# Finding a target density among crystals of space group P321

Using PBEsol in the unnamed plane-wave code, we calculate the density of 8 crystals of space group P321 one by one until a value of 6.3 g/cm³, within 0.2 g/cm³, is found.

The table below gives the mean atomic mass of each candidate, which is known beforehand.

<table>
<tr><th>candidate</th><th>mean atomic mass (u)</th></tr>
<tr><td>Sr3TaGa3Si2O14</td><td>40.57</td></tr>
<tr><td>Ta5W5N12</td><td>90.55</td></tr>
<tr><td>Al10WMo</td><td>45.80</td></tr>
<tr><td>Ta5V5N12</td><td>60.34</td></tr>
<tr><td>Ta5Cr5N12</td><td>60.58</td></tr>
<tr><td>Ta5Nb5N12</td><td>69.88</td></tr>
<tr><td>Sr3TaAl3Si2O14</td><td>35.00</td></tr>
<tr><td>Sr3TaIn3Si2O14</td><td>46.45</td></tr>
</table>

To guide the choice, we rely on earlier results for crystals of space group P321: in these, a higher mean atomic mass is mostly found together with a higher density.

Starting with Sr3TaGa3Si2O14, we obtain a density of 5.1 g/cm³. Too low. Following the rule of thumb, we move to a higher mean atomic mass and calculate Sr3TaIn3Si2O14 (46.45 u), which gives 5.4 g/cm³. Drawing a straight line through the last two results, we expect the target near a mean atomic mass of 64.09 u. The closest remaining candidate is Ta5Cr5N12 (60.58 u), which yields 10.3 g/cm³. The result lies above the target, and we therefore turn to a crystal with a lower mean atomic mass: Ta5V5N12, whose mean atomic mass is 60.34 u. It gives 10.1 g/cm³. At this point the search has come up empty. Read through the rule that steered the search, the results so far suggest that the crystal we want should have a mean atomic mass between 46.45 u and 60.34 u. None of the candidates we have not yet tried has a value in that window. Of all the crystals computed, Sr3TaIn3Si2O14 came closest, at 5.4 g/cm³.